## Which of the crystals of four elements reaches a target shear modulus

Among 11 crystals of four elements, we look for a shear modulus of 90.0 GPa within 5.0 GPa, computing each candidate with PET-OMat-S in UPET. The following table gives the mean nearest-neighbour distance of the candidates, as obtained in earlier calculations.

```
candidate	structure	mean nearest-neighbour distance (Å)
Mg4Cd4Te7Se	P3m1	2.78
Cs3LaLu2S6	C2/m	2.93
Ta5NbC2N4	Cm	2.11
Mn3CrCo4Ge4	C2/m	2.42
HfTi3Si4Ge4	C2	2.59
HfVAsP	Imm2	2.52
CsYZr2O6	P4/mmm	2.23
Ti2TaNbCo8	P3m1	2.48
CaMgAsI	Pmm2	2.76
AlFe4Pd2Bi	R3m	2.54
TaNbMoSi6	P222_1	2.56
```

Among crystals of four elements, a larger mean nearest-neighbour distance has mostly gone together with a lower shear modulus in earlier results, and the search makes use of this. We start with TaNbMoSi6. The calculation gives 134.0 GPa. Since the result is too high, we go to a larger mean nearest-neighbour distance: CaMgAsI, at 2.76 Å, gives 5.0 GPa. A straight line through the two latest results points to a mean nearest-neighbour distance near 2.63 Å. Of the candidates left, HfTi3Si4Ge4 (2.59 Å) fits best. It gives 86.3 GPa. With its value inside the tolerance around the target of 90.0 GPa, this crystal completes the search after three runs.